## Tuning the transverse strain of FeCo4 (I4/mmm) by strain along [100] under uniaxial stress

Objective: find the strain along [100] under uniaxial stress at which the transverse strain of FeCo4 (I4/mmm) reaches -0.3 % within 0.1 %. Each run is a MACE-MPA-0 calculation in MACE. Runs are available only at the following settings: -2, -1, +1 and +2 %.

Run 1, at -2 %: 0.5 %.

As a crystal that is stretched in one direction usually shrinks across it, a value that is too high indicates on which side to continue. The next run uses -1 % and yields 0.3 %.

From a linear estimate the target lies at about +2.0 %. At +2 %, the nearest available setting, the value is -0.6 %.

A straight line through the two most recent results crosses the target at approximately +1.0 %. Calculated at +1 %: -0.3 %.

This meets the target within the tolerance, which concludes the search.